## Searching crystals of space group Imm2 that contain arsenic for a given estimated Vickers hardness

Here 9 crystals of space group Imm2 that contain arsenic are searched for an estimated Vickers hardness of 3.43 GPa, within 0.10 GPa. PET-MAD-S 1.6 runs in UPET take them one after another. Candidates and their bulk modulus, from earlier calculations:

```
candidate     bulk modulus (GPa)
In5As3P2                    59.2
Al5As4P                     69.9
Ga2InSbAs2                  54.3
Ga3AsPN                     97.4
Al2Ga3Sb2As3                58.8
Al3In2As3P2                 66.6
In3SbAsP                    54.0
Ga3SbAsP                    62.0
In5Sb2As3                   49.5
```

Among crystals of space group Imm2 that contain arsenic, those with a higher bulk modulus mostly have a higher estimated Vickers hardness, according to earlier results. The choice follows that.

Ga2InSbAs2 comes first, with an estimated Vickers hardness of 4.68 GPa.

Too high. A crystal with a lower bulk modulus comes next: In5Sb2As3, at 49.5 GPa. It gives 3.43 GPa.

This is the crystal that was looked for.